**TiSnSe2S2 (C2/m): steering its volume per atom with the strain along [010] under uniaxial stress**

We look for the strain along [010] under uniaxial stress that gives TiSnSe2S2 (C2/m) a volume per atom of 22.316 Å³, within 0.010 Å³, using PBE+D3(BJ) calculations in VASP 6.6.1. The available runs cover 0, +1, +2 and +3 % and nothing in between.

Starting from 0 %, the calculation gives 22.164 Å³. The value so far is too low. Since stretching a crystal usually gives it more volume, the next setting to try is +1 %, which gives 22.221 Å³. Treating the change between the last two runs as linear, we expect the target near +2.7 %. The run at +3 %, the nearest available, gives 22.354 Å³. Drawing a straight line through the last two points puts the target near +2.4 %. The closest setting we can use is +2 %, and it yields 22.287 Å³. None of the settings works. The target of 22.316 Å³ lies between the values from +2 % and +3 %, adjacent settings that both fall outside the tolerance. Of these, +2 % is closer, with 22.287 Å³. Interpolating linearly, the target corresponds to about +2.4 %.